For Zr2Hf2N3 (R3m), the biaxial strain in the (0001) plane is varied until the calculated mean nearest-neighbour distance equals 2.2733 Å within 0.0010 Å. All runs use PBE in the unnamed code. Calculations are available only at the settings -0.8, 0, +0.8 and +1.6 %.

At 0 %, the first calculation yields 2.2643 Å.
It is established that stretching a crystal usually moves its atoms apart. Since the value so far is too low, the search moved to +1.6 %, where the calculation gave 2.2772 Å.
A straight line fitted to the previous two runs crosses the target at about +1.12 %. The next calculation uses the closest available setting, +0.8 %, and yields 2.2709 Å.
Although the target of 2.2733 Å lies between the results for +0.8 % and +1.6 %, which are adjacent settings, neither result is within the tolerance. Of the two, +0.8 % comes closest, giving 2.2709 Å. Interpolating linearly between them, the target would be reached at about +1.10 %.